Calculations with PBE (GPAW) were run on one candidate after the other to find which of 13 crystals that contain cobalt has a maximum zone-centre phonon frequency without LO shift of 305.05 cm⁻¹, with a tolerance of 10.00 cm⁻¹. Each candidate's volume per atom has been obtained in earlier calculations. The values are summarised in the following table.

| candidate | volume per atom (Å³) |
|---|---|
| TiAlCoMo (Pmmm) | 14.1 |
| Co2P (antifluorite) | 11.5 |
| CoSi (P2_13) | 10.9 |
| Fe2CoNi (P4/mmm) | 11.6 |
| GaCo2As (P2_1) | 12.7 |
| CoAg (WC type) | 14.6 |
| AlCo (P2_13) | 12.2 |
| CoN (zinc blende) | 9.7 |
| CoPdSeO (R3m) | 14.5 |
| V2Co (antifluorite) | 14.3 |
| Ta2CoMo (Heusler) | 15.7 |
| Al2CoNi (Heusler) | 12.0 |
| FeCo3 (Cu3Au type) | 11.2 |

Earlier results for crystals that contain cobalt show that those with a larger volume per atom mostly have a lower maximum zone-centre phonon frequency without LO shift. This trend guided the choice of candidates. First in line is Ta2CoMo, yielding 232.85 cm⁻¹. Since the value falls short, a candidate with a smaller volume per atom comes next. That is CoAg (14.6 Å³), which gives 210.30 cm⁻¹. This step, to CoAg, took the result away from the target despite the rule of thumb, and the volume per atom is therefore not all that matters. Since the value falls short, a candidate with a smaller volume per atom comes next. That is GaCo2As (12.7 Å³), which gives 300.04 cm⁻¹. The search thus ends with this crystal, which meets the target within the tolerance.